We look for a crystal with a volume per atom of 19.424 Å³, within 0.500 Å³, among 12 crystals of space group P-3m1. Candidates are calculated one at a time with PBE, using SIESTA 5.4.2. Below is a table of the candidates and their known mean atomic mass.

```
candidate  mean atomic mass (u)
ZnIn2SnO4                 59.72
CaZn2As2                  64.14
Mn3CdTe4                  98.45
CaZn2Sb2                  82.87
CaZn2P2                   46.56
LiCuSi2B2                 24.71
CaZn2N2                   39.77
Ni2HgSe3                  92.48
K3Cr2AgO8                 32.65
TaMoC2                    75.23
Mg2CdBi2                 115.80
ScIn2N3                   52.77
```

The selection is guided by a trend seen in earlier results for crystals of space group P-3m1: a higher mean atomic mass mostly comes with a larger volume per atom.

The search begins with Mn3CdTe4. Its volume per atom is 25.586 Å³. This is too high, so the next candidate has a lower mean atomic mass: TaMoC2, whose mean atomic mass is 75.23 u. It gives 11.149 Å³. A straight line through the last two results puts the target at a mean atomic mass of about 88.54 u. Of the candidates left, Ni2HgSe3 comes nearest, at 92.48 u, and it gives 19.302 Å³. That value is close enough to 19.424 Å³, so this crystal is the one sought, found after three runs.